**Mean nearest-neighbour distance of CaMn2Sb2 (P-3m1) as a function of pressure**

Calculations in the unnamed code with r2SCAN are used here. They should find the pressure at which CaMn2Sb2 (P-3m1) reaches a mean nearest-neighbour distance of 2.821 Å, within 0.004 Å. Each run must use one of the listed settings. These are 0, 2, 4 and 6 GPa.

At 6 GPa, the first run gives 2.739 Å.

Here the result is too low. It is known that pressure usually brings the atoms closer together. Following this, we try 4 GPa. It yields 2.763 Å.

By a straight line through the last two points, the target lies at about −0.8 GPa. The run at 0 GPa, the nearest setting, gives 2.822 Å.

Close enough. The target of 2.821 Å is reached, and the search ends after three runs.

Here are the runs, in the order in which they were carried out.

| pressure (GPa) | mean nearest-neighbour distance (Å) |
|---|---|
| 6 | 2.739 |
| 4 | 2.763 |
| 0 | 2.822 |